## Crystals that contain copper: looking for a chosen density

Which of 15 crystals that contain copper has a density of 4.906 g/cm³, within 0.200 g/cm³? We calculate the density one candidate at a time with PBEsol in the unnamed plane-wave code.

The table below lists the mean atomic mass of each candidate, which is already known.

| candidate | mean atomic mass (u) |
|---|---|
| Y3Mg3CuAg2 (Amm2) | 68.8 |
| Al2Cu3Ag (P3m1) | 58.7 |
| Al3NiCuRh (Cmcm) | 51.0 |
| ZrCu2 (Cmcm) | 72.8 |
| Al5Cu3Ru2 (C2/m) | 52.8 |
| TiNbCu (P4/nmm) | 68.1 |
| Al2Cu2SO3 (Pm) | 32.6 |
| Cu2HgSiSe2S2 (Fmm2) | 72.2 |
| Cu2PdSn (P-6m2) | 88.1 |
| Al3NiCuRu (Amm2) | 50.7 |
| Al8Cu2AgAu (C222) | 54.0 |
| Nb2Al3Cu (P6_3/mmc) | 55.1 |
| Co3Cu3Sn2 (R3m) | 75.6 |
| InCuPd2 (P3m1) | 97.8 |
| TlCu2Se2 (I4/mmm) | 97.9 |

For crystals that contain copper, earlier calculations suggest that the mean atomic mass and the density tend to rise together: a higher mean atomic mass mostly means a higher density. That guides which candidate to try.

To start, we calculate InCuPd2 and get 10.488 g/cm³.

The result is too high, so the next mean atomic mass should be lower. Al3NiCuRu has 50.7 u. It gives 6.486 g/cm³.

The value lies above the target, and Al2Cu2SO3, whose mean atomic mass of 32.6 u is lower, is tried next. The result is 4.875 g/cm³.

This crystal meets the requirement, which finishes the search after three runs.